This section searches 11 crystals of space group C2 for a minimum optical phonon frequency of 34.9 cm⁻¹, within 2.0 cm⁻¹. Calculations are done individually with VASP, using PBEsol. Values of mean nearest-neighbour distance for each candidate, from earlier calculations, are listed below.

| candidate | mean nearest-neighbour distance (Å) |
|---|---|
| Te8O | 2.6139 |
| NaCuH2Se2 | 1.8610 |
| Si2GeSnO8 | 1.6681 |
| HfTi2O6 | 1.8211 |
| K2GePbO4 | 2.0769 |
| HfSnSe2S2 | 2.4348 |
| ZrHfSe2S2 | 2.4240 |
| Li4YTaO6 | 2.0436 |
| KLiTa2O6 | 2.0385 |
| Mg2Cd2Te3Se | 2.6781 |
| MgZn5O6 | 1.9706 |

Among crystals of space group C2, a larger mean nearest-neighbour distance has mostly been found together with a lower minimum optical phonon frequency in earlier results. This trend is used to select candidates. Starting with Si2GeSnO8, the result is 67.2 cm⁻¹. The result exceeds the target. The next candidate has a larger mean nearest-neighbour distance: K2GePbO4 (2.0769 Å), which gives 36.5 cm⁻¹. The crystal therefore matches the target, and no further candidates are needed.